The aim is to find the strain along [001] under uniaxial stress for which MgO (rock salt) has a transverse strain of −0.20 %, to within 0.04 %. Calculations with PBEsol, carried out in VASP, serve this purpose. For this purpose, computations are limited to the values -1.6, -0.8, +0.8 and +1.6 %.

The starting point is −1.6 %, which gives 0.39 %. The result so far is too high. The relation that a crystal that is stretched in one direction usually shrinks across it determines the side on which the search continues, and the calculation at −0.8 % yields 0.19 %. A straight line through the last two runs reaches the target at about +0.76 %. The nearest available setting is +0.8 %, which gives −0.18 %. With this result the target of −0.20 % is met within the tolerance, and the search is complete.

The complete set of runs is given in the table below, in chronological order.

```
strain (%),transverse strain (%)
-1.6,0.39
-0.8,0.19
0.8,-0.18
```